Hunting for a particular work function among films with (110) faces

We look for a crystal with a work function of 3.23 eV, within 0.07 eV, among 10 films with (110) faces, calculating one candidate after another with PBEsol in GPAW.

Previous calculations supply the mean nearest-neighbour distance of all the candidates, gathered in the table below.

```
candidate,crystal structure,film,mean nearest-neighbour distance (Å)
CrAlCo2(110),Heusler,4.0 Å,2.28
Fe(110),bcc,13.8 Å,2.42
MgSc(110),CsCl type,7.6 Å,3.03
Re2W5(110),C2/m,8.6 Å,2.60
Li2ZnGe(110),F-43m,6.5 Å,2.57
ZrWTe8(110),P422,13.7 Å,2.80
TiTaSi4(110),F222,6.2 Å,2.45
Al3Pt2Ir5(110),–,"11 Å, Pt at the surface",2.55
NaBi(110),P4/mmm,19.2 Å,3.28
CaLaCd2(110),Heusler,8.1 Å,3.24
```

Among films with (110) faces, a larger mean nearest-neighbour distance has usually gone together with a smaller work function. That pattern steers the search.

We start with Al3Pt2Ir5(110), which gives 5.71 eV.

That is too high, so the next candidate should have a larger mean nearest-neighbour distance: CaLaCd2(110), with 3.24 Å. It gives 3.27 eV.

This is the crystal being sought, so the search ends here.